We want the band gap of Pb2SeS (C2/m) to be 1.014 eV, give or take 0.010 eV. The setting we change is the biaxial strain in the (001) plane. Each run is an mBJ calculation in VASP 6.6.1. We did not relax the structures with the same method. That step was done with r2SCAN. The calculations can be done at 0, +1, +2 and +3 %. No other settings are available.

At 0 %, the first run gives 1.077 eV.

The first run sat at one end of the settings, and the value was too high. There is nowhere to go but the other way. So the next run uses +1 %, which gives 1.014 eV. That falls within the tolerance. We are done after two runs.